### Finding the pressure that gives LiCu2Si (Heusler) the wanted maximum zone-centre phonon frequency without LO shift

Question: which pressure brings the maximum zone-centre phonon frequency without LO shift of LiCu2Si (Heusler) to 519.4 cm⁻¹, within 4.0 cm⁻¹? We use LDA calculations in Quantum ESPRESSO to find out. The available settings are 0, 5, 10, 15 and 20 GPa. No other values can be used.

At 0 GPa, the first run gives 460.2 cm⁻¹. The first setting was at the edge of the range. Its result is too low. The remaining settings all lie on one side of it. Next comes 10 GPa, which gives 500.6 cm⁻¹.

A straight line through the last two points crosses the target near 14.7 GPa. The closest setting we can run is 15 GPa. It gives 519.8 cm⁻¹. That meets the target of 519.4 cm⁻¹. No more runs are needed.